**Dependence of the volume per atom of TaNbP2 (Cm) on pressure**

The aim is the pressure giving TaNbP2 (Cm) a volume per atom of 15.700 Å³, within 0.040 Å³, found by PBE calculations in VASP 6.6.1. Results are available solely for 0, 3, 6 and 12 GPa.

The first run, at 6 GPa, gives 15.480 Å³. It is known that pressure lowers the volume per atom. As the value obtained so far is too low, 3 GPa is chosen next and yields 15.697 Å³. The result matches the target of 15.700 Å³ within the tolerance, so the search ends after two runs.